We looked for a crystal among 11 crystals of space group P422 whose formation energy is -3.06 eV/atom, with a tolerance of 0.10 eV/atom. Each candidate was calculated in turn with SevenNet-l3i5 in SevenNet.

We start from the mean nearest-neighbour distances of the candidates, which were calculated before:

```json
[
  {"candidate": "ZrMoSe8", "mean nearest-neighbour distance (Å)": 2.5747},
  {"candidate": "ZrMoTe8", "mean nearest-neighbour distance (Å)": 2.9067},
  {"candidate": "ZrHfNb2O8", "mean nearest-neighbour distance (Å)": 2.0395},
  {"candidate": "BaAl4PbTe8", "mean nearest-neighbour distance (Å)": 2.7851},
  {"candidate": "Cr8BC3", "mean nearest-neighbour distance (Å)": 2.1168},
  {"candidate": "ZrHfSi2O8", "mean nearest-neighbour distance (Å)": 1.7722},
  {"candidate": "In8NiCuAg2", "mean nearest-neighbour distance (Å)": 2.8256},
  {"candidate": "Hf8Al3Ga", "mean nearest-neighbour distance (Å)": 2.7959},
  {"candidate": "ZrMoS8", "mean nearest-neighbour distance (Å)": 2.2477},
  {"candidate": "Hf8AlGa3", "mean nearest-neighbour distance (Å)": 2.7869},
  {"candidate": "Cr8B3C", "mean nearest-neighbour distance (Å)": 2.1496}
]
```

Earlier results for crystals of space group P422 show that those with a larger mean nearest-neighbour distance mostly have a higher formation energy. We used this to guide which candidate to try. We started with In8NiCuAg2, which gives -0.05 eV/atom. The value is above the target, so we picked ZrHfSi2O8, which has a smaller mean nearest-neighbour distance (1.7722 Å). Its result is -3.00 eV/atom. That is close enough, so this is the one.